### Selecting among crystals of space group R-3m by maximum zone-centre phonon frequency without LO shift

Which of 10 crystals of space group R-3m has a maximum zone-centre phonon frequency without LO shift of 161 cm⁻¹, within 20 cm⁻¹? To answer this, the maximum zone-centre phonon frequency without LO shift is calculated for one candidate at a time with SevenNet-l3i5 in SevenNet.

Each candidate is listed below together with its mean atomic mass, which is already known.

```
candidate,mean atomic mass (u)
Hf2Ta2NbC5,87.2
Al4CoIr2,78.8
CoIrSi4,60.6
Al2Co3Cu3,52.7
InAuTe2,141.7
CdPbSe2,119.4
BeAg4O6,48.8
FePdSi4,45.8
CuRu3,91.7
Sc3AlCu2O8,29.8
```

For crystals of space group R-3m, previous results indicate that the mean atomic mass and the maximum zone-centre phonon frequency without LO shift tend to move in opposite directions, a higher mean atomic mass mostly accompanying a lower maximum zone-centre phonon frequency without LO shift. The next candidate is chosen with this in mind.

1. Beginning with Sc3AlCu2O8, the result is 590 cm⁻¹.
2. The result is above the target, which points to a crystal with a higher mean atomic mass. CdPbSe2, whose mean atomic mass is 119.4 u, gives 149 cm⁻¹.

The crystal sought has therefore been found, after two runs.